The question here is which of the 15 crystals of space group P4/mmm comes to a mean nearest-neighbour distance of 2.0664 Å, to within 0.0300 Å. Calculations are done one candidate at a time, with PBE in Quantum ESPRESSO 7.5. Known values of mean atomic mass for all candidates:

```
candidate,mean atomic mass (u)
Ni2SiGe,55
NbIr,143
Zn2NiCu,63
Ba2NbSnO6,58
SrHfAl2O6,42
KLaHf2O6,63
NaTi2BiO6,42
Mg2ZrTiO6,28
BaSrTeO,92
Lu2ScAlO6,52
NbSiCN,37
CsLiZnF4,40
Ba2TaAlO6,58
ZrTiCu2,67
AlPt,111
```

Earlier results for crystals of space group P4/mmm show that those with a higher mean atomic mass mostly have a larger mean nearest-neighbour distance, and this guided the choice of candidates. A first calculation for Ba2NbSnO6 returns 2.2338 Å. As the result exceeds the target, the next candidate has a lower mean atomic mass. NaTi2BiO6 (42 u) yields 2.0950 Å. The search ends with this crystal, whose result is within the tolerance.